**Search for the biaxial strain in the (001) plane that yields a target volume per atom in MnFe2Ni3 (P2/m)**

The biaxial strain in the (001) plane required for the volume per atom of MnFe2Ni3 (P2/m) to reach 12.06 Å³, within a tolerance of 0.03 Å³, is located by a series of MACE-MPA-0 runs in MACE. No settings other than 0, +1, +2 and +3 % were available for the calculations.

At 0 %, a value of 11.55 Å³ is obtained. Because stretching a crystal usually gives it more volume and the current value was too low, +2 % was chosen for the next run, giving 11.89 Å³. The target is estimated at roughly +3.0 % by a straight line through the last two points. The calculation is performed at the nearest available setting, +3 %, giving 12.06 Å³. The tolerance is therefore satisfied, and the search was completed after three runs.

The runs are summarized below in chronological order.

```
strain (%)  volume per atom (Å³)
0                          11.55
2                          11.89
3                          12.06
```